Our aim is to find the biaxial strain in the (110) plane at which AlAs (zinc blende) has a phonon-limited electron mobility at 300 K in the strained plane of 458 cm²/(V s), within 8 cm²/(V s). To this end we carry out a series of PBEsol calculations in Quantum ESPRESSO. For the mobility, the bands were fitted to HSE06 in VASP, and the electron–phonon couplings come from a GGA in Quantum ESPRESSO. In answering this, we are restricted to the settings at which a run can be made, namely -2.4, -1.6, -0.8 and 0 %.

Starting at -2.4 %, we obtain 302 cm²/(V s). A value that is too low at an end of the range tells us which way to go, since settings exist on one side only. The next step is -0.8 %, and this run gives 400 cm²/(V s). A straight line through the last two runs reaches the target at about +0.15 %. The nearest available setting is 0 %, which gives 464 cm²/(V s). The result therefore lies close enough to the target of 458 cm²/(V s), and we stop after three runs.